Selecting from crystals of space group R3m by minimum optical phonon frequency

The question is which of 13 crystals of space group R3m has a minimum optical phonon frequency of 52 cm⁻¹, within 1 cm⁻¹. The minimum optical phonon frequency is calculated with PBE+D4 in CP2K 2026.2, one candidate at a time. The candidates and their known mean atomic mass are these:

| candidate | mean atomic mass (u) |
|---|---|
| InSe | 96.90 |
| GaInTeSe | 97.78 |
| As2Te2Se | 96.80 |
| InTe | 121.21 |
| In2TeC | 92.31 |
| InS | 73.44 |
| GaTlP2 | 84.01 |
| BiSbSe3 | 113.53 |
| AlGaSbAs | 73.35 |
| GaBP2 | 35.62 |
| Hg2PBr | 128.01 |
| InTlP2 | 95.29 |
| AlTlP2 | 73.33 |

Earlier results for crystals of space group R3m show that those with a higher mean atomic mass mostly have a lower minimum optical phonon frequency. The choice of candidate follows this rule.

Starting with GaBP2, the result is 183 cm⁻¹. Since the result is too high, BiSbSe3 is taken next, with its higher mean atomic mass of 113.53 u. It gives 51 cm⁻¹. The result meets the target of 52 cm⁻¹ within the tolerance, so this is the crystal sought.